### Searching crystals that contain niobium for a wanted density of states near the Fermi level

We have 8 crystals that contain niobium. We want one with a density of states near the Fermi level of 0.60 states/eV per atom, give or take 0.01 states/eV per atom. Each candidate is calculated separately with LDA+SOC in FLEUR MaX-R8.1. One point on the geometry. The structures come from an earlier relaxation with r2SCAN.

We do know the mean atomic mass of every candidate. The table lists it:

| candidate | mean atomic mass (u) |
|---|---|
| Ta2NbMo3 (P4/mmm) | 123.78 |
| NbAlC2 (P4/mmm) | 35.98 |
| Ta3Nb2 (I4/mmm) | 145.73 |
| TaNbC2 (P4/mmm) | 74.47 |
| ZrNbC2 (P4/mmm) | 52.04 |
| HfNbC2 (P4/mmm) | 73.85 |
| NbS (NiAs type) | 62.48 |
| TiNbC2 (P4/mmm) | 41.20 |

Earlier results for crystals that contain niobium show a trend. Those with a higher mean atomic mass mostly have a higher density of states near the Fermi level. We use this to guide the choice. Take NbAlC2 first. It gives 0.25 states/eV per atom. Too low. We move to TaNbC2, whose mean atomic mass is higher at 74.47 u. That gives 0.34 states/eV per atom. The result is too low, so the next mean atomic mass should be higher. Ta2NbMo3 has 123.78 u. It gives 0.60 states/eV per atom. This meets 0.60 states/eV per atom within the tolerance. So the search has found its crystal.